## Which share of Sr replaced by Ba brings Sr3Zr2Nb2O12 (R-3m) to the wanted lattice parameter c?

The task is to find the share of Sr replaced by Ba that brings the lattice parameter c of Sr3Zr2Nb2O12 (R-3m) to 28.6131 Å, within 0.0200 Å. Calculations with SevenNet-l3i5 in SevenNet 0.13.0 answer it. We restrict the search to 0, 33.3, 66.7 and 100 %, since the setup allows runs at these settings only.

We start at 0 % and get 28.1214 Å. Because the first run starts at the end of the available range and falls short of the target, the search continues only on the remaining side. Setting 33.3 % follows and yields 28.2631 Å. The last step goes the right way but not far enough, so we continue to 66.7 %. It gives 28.4045 Å. We move in the right direction but fall short, so the next run is at 100 %, further on. It yields 28.6177 Å. That meets the tolerance, and the search for 28.6131 Å ends here. An interpolation between the runs puts the exact value of 28.6131 Å at about 99.3 %.